Data for CdCl2 (single layer): mean nearest-neighbour distance against biaxial strain in its plane

At which biaxial strain in its plane does the mean nearest-neighbour distance of CdCl2 (single layer) reach 2.691 Å, within 0.001 Å? This is determined by calculations with PW91 in VASP. No settings other than -1, 0, +1 and +2 % were considered in the calculations.

At 0 %, the first run yields 2.674 Å. The next run used +1 %, which gave 2.683 Å. This setting was chosen on the side indicated by physics, since stretching a crystal usually moves its atoms apart and the preceding value was too low.

A linear estimate through the last two results gives about +1.9 %. The closest available setting, +2 %, is used next and yields 2.692 Å. The deviation from the target is within the tolerance. The search was therefore closed.